**Searching sheets that contain tin for a given effective electron mass**

Task: among 9 sheets that contain tin, find one with an effective electron mass of 5.15 mₑ, within 0.10 mₑ. The effective electron mass is calculated one candidate at a time with rev-vdW-DF2 in VASP.

Below, the minimum direct gap of each candidate, taken from earlier calculations.

| candidate | form | minimum direct gap (eV) |
|---|---|---|
| NbSn2BiO6 | single layer | 2.9 |
| Sn2BiSb3Te8 | single layer | 0.9 |
| Ge2Sn2TeSe3 | 2 layers | 0.6 |
| PtSnSe4 | 3 layers | 0.6 |
| Sn2SeS | 3 layers | 1.0 |
| SnO2 | 5 layers | 1.7 |
| Ge5Sn3Se4S4 | single layer | 1.0 |
| V2Sn3O8 | 2 layers | 2.1 |
| HgSnSe2 | single layer | 0.4 |

Earlier results for sheets that contain tin show that a larger minimum direct gap mostly goes with a larger effective electron mass. This guides the choice.

A first run on HgSnSe2 returns an effective electron mass of 0.13 mₑ. Below target, so NbSn2BiO6 is chosen for its larger minimum direct gap of 2.9 eV. It yields 5.12 mₑ. Done in two runs: this crystal is the one that was looked for.